## The share of Hf replaced by Zr at which Hf3AlN (Cmcm) reaches a target shear modulus

We determine the share of Hf replaced by Zr at which Hf3AlN (Cmcm) has a shear modulus of 93.48 GPa. The tolerance is 0.40 GPa. Calculations use PBEsol as implemented in the unnamed plane-wave code. Calculations are available only at 0, 33.3, 66.7, 83.3 and 100 %.

We begin with 66.7 %, which gives 95.31 GPa. The first value is too high. To learn which way to move, we run at 33.3 %. This gives 100.11 GPa. The last two runs define a straight line. This line meets the target at about 79 %. We use 83.3 %, the nearest available setting, and obtain 94.26 GPa. The direction is correct and the distance is not yet sufficient. A run at 100 % returns 93.22 GPa. The result 93.22 GPa at 100 % lies within the tolerance. The search ends after four runs. Interpolating the runs, we estimate that 95.8 % would give exactly 93.48 GPa.